One candidate at a time, calculations with r2SCAN in VASP determine the surface energy until one of 14 films with (001) faces gives 1.813 J/m² within 0.070 J/m².

Earlier calculations provide the mean nearest-neighbour distance of every candidate. The table shows these values.

```
candidate,crystal structure,film,mean nearest-neighbour distance (Å)
KHgS(001),C2/m,14.2 Å,2.8396
GeO2(001),P4_12_12,7.2 Å,1.7096
TaNiB2(001),Pnma,12.2 Å,1.9876
Zr2TaC2N(001),I4/mmm,13.7 Å,2.1950
MgTe(001),rock salt,9.0 Å,2.8992
Ta2NbC3(001),Cmcm,8.9 Å,2.1321
BaCl2(001),Pnma,18.7 Å,3.0884
CsCl(001),rock salt,14.2 Å,3.4669
In3Ru(001),P4_2/mnm,7.2 Å,2.6753
PdAs2(001),Pa-3,9.0 Å,2.4445
ZrN(001),rock salt,20.5 Å,2.2556
TiO2(001),rutile,7.4 Å,1.8720
Al3Ru2(001),I4/mmm,14.3 Å,2.5206
Al(001),fcc,4.0 Å,2.8208
```

Earlier results for films with (001) faces show that those with a larger mean nearest-neighbour distance mostly have a lower surface energy. This guides the choice of candidates.

Starting with BaCl2(001), the search obtains 0.314 J/m². Too low. A candidate with a smaller mean nearest-neighbour distance follows, namely Zr2TaC2N(001) at 2.1950 Å, and yields 1.777 J/m². This matches the target of 1.813 J/m², and the search ends after two runs.